Setting the band gap of GaInP2 (R3m) by adjusting the pressure

Using GPAW at the HSE06@PBE level, I search for the pressure that brings the band gap of GaInP2 (R3m) to 1.475 eV, with a tolerance of 0.010 eV. For the crystal structures, I relied on a prior relaxation performed with PBEsol. Calculations were feasible at 0, 1.5, 3 and 4.5 GPa and at no other setting.

My first run, at 3 GPa, gives 1.687 eV. This is too high, and a single run does not show which direction to take, so I run a second calculation at 1.5 GPa. It gives 1.587 eV. A linear estimate from the last two points gives about -0.2 GPa. I therefore run at 0 GPa, the nearest available setting, and get 1.477 eV. This matches the target of 1.475 eV within the tolerance, so I stopped the search after three runs.